We want the biaxial strain in the (100) plane at which Mo2SeS3 (C2/m) has a band gap of 0.641 eV, give or take 0.005 eV. The runs below use PBE+D3(BJ) in VASP. You can't pick an arbitrary value here. Runs are possible only at -0.8, 0, +0.8 and +1.6 %.

Starting at +0.8 %, the run gives 0.679 eV.

Too high, but a single run doesn't show the trend. A second run at 0 % gives 0.706 eV.

Fitting a straight line to the last two runs suggests +1.93 %. The closest setting on offer is +1.6 %, and the result is 0.639 eV.

The result is within the tolerance around the target, which ends the search after three runs.

Below is a summary of every calculation mentioned above, listed in the order it was done.

| strain (%) | band gap (eV) |
|---|---|
| 0.8 | 0.679 |
| 0 | 0.706 |
| 1.6 | 0.639 |